Setting the surface energy of CoMoSi (half-Heusler) by varying the thickness of a film with (110) faces

The aim is the thickness of a film with (110) faces at which CoMoSi (half-Heusler) has a surface energy of 2.136 J/m², to within 0.010 J/m². Calculations use PBE in SIESTA 5.4.2. Only the settings 3.9, 5.9, 7.8 and 9.8 Å are available for calculation, and no values in between can be run.

A first run at 7.8 Å yields 1.974 J/m². That is too low, and one run does not show which way to go, so a second run follows at 9.8 Å. It gives 1.971 J/m².

The last step went the wrong way, so 5.9 Å, on the other side, comes next. It gives 2.132 J/m². Since the result is within the tolerance, the search ends.

For reference, the runs described so far are listed below in the order of their execution.

```
thickness (Å)  surface energy (J/m²)
7.8                            1.974
9.8                            1.971
5.9                            2.132
```